**Finding the biaxial strain in the (010) plane that gives NaLi2Bi3S6 (C2/m) the right minimum direct gap**

At what biaxial strain in the (010) plane does NaLi2Bi3S6 (C2/m) arrive at a minimum direct gap of 1.42 eV, give or take 0.01 eV? The search below answers this with PBE calculations in Quantum ESPRESSO 7.5. Runs are available at -1.5, 0, +1.5 and +3 % and at no other settings.

A first calculation at 0 % yields 1.48 eV. That is too high, but a single run does not reveal which way to go, so a second run follows at +3 %. It gives 1.55 eV. A straight line through the last two runs reaches the target at about -2.6 %. The nearest available setting is -1.5 %, which gives 1.42 eV. This is within the tolerance of the target value, so no further runs are needed.